GaSe (single layer): finding the strain along a shortest lattice vector under uniaxial stress that gives a target electron affinity

The question addressed by these LDA calculations in CP2K is at which strain along a shortest lattice vector under uniaxial stress the electron affinity of GaSe (single layer) equals 3.831 eV, within a tolerance of 0.008 eV. Runs can be performed at 0, +0.5, +1 and +1.5 %, and at no settings in between.

The search begins at 0 %, with a result of 3.773 eV.

The opening run sat at one end of the available settings, and the value it produced was too low. The remaining candidates all lie on one side, so +1 % comes next. Its result is 3.849 eV.

As the target lies between the results for 0 % and +1 %, we choose +0.5 %, in between, and obtain 3.811 eV.

Both neighbouring settings, +0.5 % and +1 %, miss the tolerance, although the target of 3.831 eV lies between their results. The search therefore reports +1 % as the closest, with 3.849 eV. Interpolating linearly between the two results gives an estimate of about +0.76 %.